Biaxial strain in the (100) plane needed to reach a target volume per atom for Al2CuRu (P4/mmm)

Using SIESTA with PBEsol, we look for the biaxial strain in the (100) plane at which the volume per atom of Al2CuRu (P4/mmm) comes to 12.87 Å³, to within 0.02 Å³. At settings other than -3, -2, -1 and 0 %, no runs can be done.

The search begins at 0 %, with a result of 13.13 Å³. So far the result is too high. Because stretching a crystal usually gives it more volume, the search turns to -1 %. The run there gives 13.01 Å³.

Drawing a straight line through the last two points puts the target near -2.2 %, so -2 % comes next and gives 12.88 Å³. This falls within the tolerance, so the search for 12.87 Å³ ends with three runs.